Adjusting the pressure to reach a wanted lattice parameter a in Mo2TeSe2S (P3m1)

We want the pressure at which Mo2TeSe2S (P3m1) has a lattice parameter a of 3.21 Å. A deviation of up to 0.01 Å is acceptable. The calculations use PBE+D3(BJ) in GPAW 26.7.0. Only the settings 0, 2, 4, 6 and 8 GPa are available for the calculations.

Start with a run at 0 GPa. This gives 3.29 Å. We have a value that is too high. It is known that pressure usually shortens the lattice parameters. That points the search toward 4 GPa. With 4 GPa we obtain 3.25 Å. We draw a straight line through the last two results. It meets the target near 8.0 GPa. We run at 8 GPa, the closest setting, and get 3.21 Å. This lies within the tolerance, so we are done.